## Finding the biaxial strain in the (001) plane that gives FePt3 (P4/mmm) a chosen volume per atom

We look for the biaxial strain in the (001) plane that brings the volume per atom of FePt3 (P4/mmm) to 14.00 Å³ within 0.01 Å³, using EAM in LAMMPS 22 Jul 2025. The set of possible settings consists of 0, +0.5, +1 and +1.5 % and nothing in between.

The first run, at 0 %, gives 13.92 Å³. The current result is too low. We use the fact that stretching a crystal usually gives it more volume and choose +0.5 % as the next setting. This run gives 13.96 Å³.

A linear estimate puts the target at about +1.00 %. The closest available setting is +1 %, which yields 14.00 Å³. We accept this result, since it falls within the tolerance around the target 14.00 Å³. The search ends after three runs.

The following table collects the runs in the sequence in which they are carried out.

```
strain (%)  volume per atom (Å³)
0                          13.92
0.5                        13.96
1                          14.00
```